We now use VASP and PBEsol to find out at what biaxial strain in the (10-10) plane the mean nearest-neighbour distance of CuScO2 (R-3m) comes to 1.894 Å, allowing a tolerance of 0.002 Å. Only the following settings are available for the runs: 0, +1, +2 and +3 %.

The first run, at 0 %, gives 1.890 Å. So far the value is too low. Since stretching a crystal usually moves its atoms apart, the next setting to try is +1 %, which gives 1.901 Å. Between the neighbouring settings 0 % and +1 %, the result passes the target of 1.894 Å, yet neither lands within the tolerance. The search therefore ends without a match. The nearest result is 1.890 Å, for 0 %, and interpolating in a straight line puts the target at about +0.4 %.